Finding the biaxial strain in the (0001) plane that gives LaYGeI2 (R3m) a target volume per atom

At which biaxial strain in the (0001) plane does the volume per atom of LaYGeI2 (R3m) come to 33.8 Å³, within 0.1 Å³? Calculations with LDA in CP2K answer the question. For this question, the data set offers runs at 0, +1, +2 and +3 % and nowhere else.

The search begins at 0 %, which gives 32.9 Å³. The current value is too low, and stretching a crystal usually gives it more volume. The search therefore continues with +1 %, where it finds 33.3 Å³.

Drawing a straight line through the last two results, we expect the target at about +2.3 %. The run at +2 %, the nearest option, yields 33.7 Å³. The target, 33.8 Å³, is reached within the tolerance, and the search stops.